Search for a specified transverse speed of sound among crystals with the wurtzite structure

The task is to identify which of 9 crystals with the wurtzite structure has a transverse speed of sound of 2.095 km/s, within 0.200 km/s. The transverse speed of sound is calculated for one candidate at a time with PBEsol in Quantum ESPRESSO. Each candidate is listed below together with its known mean atomic mass.

<table>
<tr><th>candidate</th><th>mean atomic mass (u)</th></tr>
<tr><td>ZnO</td><td>40.69</td></tr>
<tr><td>BAs</td><td>42.87</td></tr>
<tr><td>HgSe</td><td>139.78</td></tr>
<tr><td>GaSb</td><td>95.74</td></tr>
<tr><td>SiSn</td><td>73.40</td></tr>
<tr><td>WN</td><td>98.92</td></tr>
<tr><td>BN</td><td>12.41</td></tr>
<tr><td>BP</td><td>20.89</td></tr>
<tr><td>ZnTe</td><td>96.49</td></tr>
</table>

The selection relies on a trend seen in earlier results for crystals with the wurtzite structure: those with a higher mean atomic mass mostly have a lower transverse speed of sound. A first calculation, for BN, gives 10.539 km/s. To lower the result, the next crystal has a higher mean atomic mass: HgSe, at 139.78 u. Its calculation gives 1.313 km/s. Since the result falls short of the target, the next candidate should have a lower mean atomic mass. This is ZnTe (96.49 u), which gives 2.027 km/s. This is the crystal that was sought, and the search ends.